Finding the biaxial strain in the (001) plane that sets the volume per atom of LiGa2Ir (Heusler)

For LiGa2Ir (Heusler), the biaxial strain in the (001) plane is adjusted until the volume per atom comes to 13.67 Å³, within 0.01 Å³. The volume per atom is calculated with PBEsol in GPAW 26.7.0. Runs are available only at -3, -1.5, 0, +1.5 and +3 %.

Starting at +3 %, the calculation gives 13.92 Å³.

The last result was too high. The next setting was chosen on the side indicated by a known effect. That effect is that stretching a crystal usually gives it more volume. With +1.5 %, the value is 13.80 Å³.

A linear estimate from the last two runs puts the target near -0.1 %. The closest setting is 0 %, which gives 13.72 Å³.

From a straight line through the last two runs, the target lies at about -0.9 %. At -1.5 %, the nearest setting, the result is 13.67 Å³.

The search finished after four runs. The last result is within the tolerance.